### Locating a target substitution energy among point defects in crystals that contain oxygen

Which of the 10 point defects in crystals that contain oxygen reaches a substitution energy of 9.9 eV, within 0.3 eV? To answer this, HSE06 calculations in the unnamed plane-wave code are run for one candidate at a time.

Each candidate's change in volume per atom, known from earlier calculations, appears in the following table.

<table>
<tr><th>candidate</th><th>crystal structure</th><th>defect</th><th>change in volume (%)</th></tr>
<tr><td>In2O3</td><td>R-3c</td><td>Li-doped, cell of 30 atoms</td><td>0.3</td></tr>
<tr><td>La2O3</td><td>P-3m1</td><td>Eu-doped, cell of 45 atoms</td><td>−0.7</td></tr>
<tr><td>Ta2O5</td><td>C2/c</td><td>Ir-doped, cell of 28 atoms</td><td>−0.8</td></tr>
<tr><td>SrCa4O5</td><td>C2/m</td><td>S-doped, cell of 30 atoms</td><td>4.4</td></tr>
<tr><td>LiTaO3</td><td>R3c</td><td>Ge-doped, cell of 40 atoms</td><td>4.8</td></tr>
<tr><td>In2Ge2O7</td><td>C2/m</td><td>Bi-doped, cell of 33 atoms</td><td>2.5</td></tr>
<tr><td>Sr6TaO8</td><td>Fm-3m</td><td>Ca-doped, cell of 30 atoms</td><td>−1.3</td></tr>
<tr><td>YCuO2</td><td>R-3m</td><td>P-doped, cell of 52 atoms</td><td>1.9</td></tr>
<tr><td>Sr2Cu3O5</td><td>Cmmm</td><td>S-doped, cell of 40 atoms</td><td>2.0</td></tr>
<tr><td>Ca3SnO</td><td>Pm-3m</td><td>Ge-doped, cell of 40 atoms</td><td>−0.8</td></tr>
</table>

Earlier results for point defects in crystals that contain oxygen show that those with a larger change in volume per atom mostly have a higher substitution energy, and this guides the choice.

1. For Li-doped In2O3, the first candidate, the substitution energy comes out as 4.6 eV.
2. Too low. Next comes S-doped SrCa4O5, whose change in volume per atom is larger, at 4.4 %, and its result is 2.9 eV.
3. Contrary to expectation, the value for S-doped SrCa4O5 is further from the target, showing that the change in volume per atom is not the only factor. The search continues from here. With the result too low, Ge-doped LiTaO3 is chosen for its larger change in volume per atom of 4.8 %. It yields 9.7 eV.

That value lies close enough to 9.9 eV, and this crystal ends the search after three runs.